This part looks for the share of S replaced by Se that gives La2S2O (Pnma) a density of 5.240 g/cm³, within 0.040 g/cm³. All runs use SevenNet-l3i5 in SevenNet 0.13.0. We can only run the calculation at 0, 12.5, 50, 75 and 100 %.

The first run, at 50 %, gives 5.510 g/cm³. This is above the target, and one point is not enough to show which way to move. A second run at 0 % gives 5.093 g/cm³. From a straight line through the two latest points, the target should lie near 18 %. At 12.5 %, the nearest available setting, we get 5.251 g/cm³. With that, the result is within the tolerance and the search is done.